Target mean nearest-neighbour distance of MgO (rock salt): scan over strain along [110] under uniaxial stress

This search looked for the strain along [110] under uniaxial stress at which MgO (rock salt) had a mean nearest-neighbour distance of 2.074 Å, within 0.001 Å. All runs used LDA in GPAW. Runs were limited to -2.25, -1.5, -0.75 and 0 %, and the answer was sought among these settings only.

The search began with a run at 0 % and a result of 2.081 Å. So far the value had been too high. It is established that stretching a crystal usually moves its atoms apart, so −1.5 % was chosen for the next run, and it gave 2.068 Å. A linear estimate from the last two runs put the target at about −0.81 %, so we ran at −0.75 %, the closest setting available. It gave 2.074 Å. That result was close enough to 2.074 Å, so the search stopped after three runs.